Searching among crystals of space group Cc for a chosen band gap

Which of 8 crystals of space group Cc has a band gap of 3.4 eV, within 0.1 eV? To answer this, r2SCAN+rVV10 calculations are run in VASP 6.6.1 on one candidate after another. The crystal structures used here had been relaxed beforehand with PBE. The table below lists the candidates together with their mean atomic mass, which is already known.

\begin{tabular}{lr}
\hline
candidate & mean atomic mass (u) \\
\hline
ScAl2N3 & 23.49 \\
YMg2VO6 & 28.45 \\
SnCO4 & 32.45 \\
AlInO3 & 37.96 \\
AlGaO3 & 28.94 \\
AlGaS3 & 38.58 \\
NaHgAsS3 & 65.78 \\
AlGaSe3 & 66.72 \\
\hline
\end{tabular}

The choice was guided by a trend seen in earlier results for crystals of space group Cc, namely that a higher mean atomic mass mostly comes with a smaller band gap.

As a starting point, SnCO4 is calculated, giving a band gap of 2.2 eV.

Since the result lies below the target, the next candidate should have a lower mean atomic mass. This is ScAl2N3, with 23.49 u, and its calculation gives 3.4 eV.

This crystal therefore meets the target of 3.4 eV, and no further candidates need to be examined.